We look for a crystal among 10 crystals of three elements with a refractive index of 1.66. A result within 0.03 counts. Each candidate is calculated on its own with r2SCAN+D4 in the unnamed code.

Earlier calculations give the band gap for each candidate. They are listed in the table below.

| candidate | structure | band gap (eV) |
|---|---|---|
| AlCuS2 | P6_3/mmc | 1.7 |
| AgGaS2 | I-42d | 1.6 |
| SrZn2O3 | Immm | 1.9 |
| RbAsF6 | R-3 | 6.7 |
| CdZnS2 | P-4m2 | 2.0 |
| Al4AsP3 | Amm2 | 1.7 |
| CaMg5N4 | C2 | 1.7 |
| MgCdTe2 | Pmc2_1 | 2.1 |
| RbBrO3 | R3m | 4.3 |
| Mg6SeS5 | P-62m | 3.9 |

Earlier results for crystals of three elements show a trend. Those with a larger band gap mostly have a lower refractive index. I used this to choose the next candidate.

For Mg6SeS5, the first candidate, we get 2.25. That value is too high. We move to a larger band gap and take RbAsF6, whose band gap is 6.7 eV. The result is 1.41. The result is below the target. The next candidate should have a smaller band gap. We choose RbBrO3, at 4.3 eV. It gives 1.67. It meets the target within the tolerance. The search needed three runs to find this crystal.